**TiWO5 (Cc): finding the biaxial strain in the (100) plane that gives a wanted density**

This entry tracks a search for the biaxial strain in the (100) plane that brings the density of TiWO5 (Cc) to 6.26 g/cm³, within 0.01 g/cm³, using PET-MAD-S 1.6 calculations in UPET. Calculations are available only at the following settings: 0, +0.8, +1.6 and +2.4 %.

A first calculation at 0 % yields 6.50 g/cm³. The value so far is too high. Since stretching a crystal usually lowers its density, the next setting to try is +0.8 %, which gives 6.42 g/cm³. From the last two runs, a linear estimate places the target at about +2.40 %. At +2.4 %, the closest available setting, the result is 6.26 g/cm³. This is within the tolerance of the target, so the search stops here after three runs.